This section searches 12 crystals that contain titanium for one whose shear modulus is 109.9 GPa, within 3.0 GPa. Each candidate is calculated separately with PET-MAD-S 1.6 in UPET 0.3.1. The table below lists the volume per atom of each candidate as obtained in earlier calculations.

| candidate | structure | volume per atom (Å³) |
|---|---|---|
| TiNbN2 | P4/nmm | 10.2 |
| BaSrTi2O6 | Fm-3m | 12.4 |
| TiMoN2 | Pmm2 | 9.8 |
| Zr2TiSi2 | P4/mbm | 17.7 |
| HfTi3C4 | P4/mmm | 10.8 |
| Ti3Mo5N8 | Pmm2 | 9.9 |
| TiAg4S4 | I-42m | 22.1 |
| TiNbCN | C2/m | 10.5 |
| TiWPC | R3m | 12.7 |
| Ti2VSiC2 | P6_3mc | 11.5 |
| Ti4VC2N3 | R3m | 9.6 |
| TiTa2VC2 | Pm | 12.9 |

In selecting candidates, use was made of the observation that crystals that contain titanium with a larger volume per atom mostly have a lower shear modulus, according to earlier results. The search begins with Zr2TiSi2, which gives 88.1 GPa. The result lies below the target, so TiTa2VC2, whose volume per atom is smaller at 12.9 Å³, is calculated next. It yields 110.7 GPa. Its value lies within the tolerance, and it is thus the crystal sought.